**Finding the strain along [0001] under uniaxial stress at which WS2 (R3m) reaches a target band gap**

We want a band gap of 0.84 eV for WS2 (R3m), within 0.01 eV. The setting to change is the strain along [0001] under uniaxial stress. All runs are PBE+D3(BJ) calculations in the unnamed code. Only a fixed set of settings can be used. These are -1.5, -1, -0.5 and 0 %.

The first run, at 0 %, gives 0.90 eV. The first run used the setting at one end of the range, and its result was too high. Only settings on one side remain. The next run uses −0.5 % and gives 0.87 eV. By a straight line through the last two runs, the target lies near −1.00 %. The nearest setting is −1 %. It yields 0.84 eV. It is within the tolerance. So three runs were enough to reach the target.

The table below lists all runs in the order they were made.

```
strain (%),band gap (eV)
0,0.90
-0.5,0.87
-1,0.84
```